We determine the pressure for which the maximum zone-centre phonon frequency without LO shift of Zr2TiO6 (Immm) equals 648 cm⁻¹ within 1 cm⁻¹, and we do so by running PBE calculations in the unnamed code. Only the settings 0, 1.5, 3 and 6 GPa are open to us for calculations.

The first run, at 0 GPa, gives 640 cm⁻¹.

I start at one end of the range, and the result falls short. This leaves settings on one side only. With 3 GPa, the value becomes 650 cm⁻¹.

Because one result at 0 GPa and one at 3 GPa enclose the target, we place the next run at 1.5 GPa, between them, which gives 645 cm⁻¹.

The target of 648 cm⁻¹ lies between the results for 1.5 GPa and 3 GPa, two neighbouring settings, but neither result falls within the tolerance. The closest is 3 GPa, with 650 cm⁻¹. A straight line between the two results reaches the target at about 2.4 GPa.

The following table summarises each run of this search in the order it takes place.

\begin{tabular}{lr}
\hline
pressure (GPa) & max. phonon at Γ, no LO shift (cm⁻¹) \\
\hline
0 & 640 \\
3 & 650 \\
1.5 & 645 \\
\hline
\end{tabular}